The task is to find the biaxial strain in the (001) plane at which Si5C3 (P-43m) has a volume per atom of 12.30 Å³. A deviation of 0.04 Å³ is allowed. Each run uses Tersoff in LAMMPS. The calculations can be done only at -3, -1.5, 0, +1.5 and +3 %.

The first setting tried is +1.5 %. It yields 12.66 Å³.

The last result was too high. The next step follows from the fact that stretching a crystal usually gives it more volume. We therefore try -1.5 %. The run gives 12.27 Å³.

The value lies within the tolerance. We stop after two runs.